Runs with r2SCAN in VASP determine the share of Si replaced by Sb at which LaTi3Si4 (Pm) has a lattice parameter b of 3.763 Å, within 0.009 Å. Runs are possible at 0, 6.25, 12.5 and 25 % only.

At 25 %, the first calculation gives 3.869 Å.

The first result, from a setting at the end of the range, lies above the target. The remaining settings all lie on one side, and the search picks 12.5 % from them. This run returns 3.816 Å.

A linear estimate from the last two runs puts the target near 0.0 %. The run at 0 %, the closest setting available, gives 3.697 Å.

The last two runs, joined by a straight line, point to about 6.9 %. The search takes 6.25 %, the nearest available, and obtains 3.762 Å.

This result is close enough to 3.763 Å, and the search ends after four runs.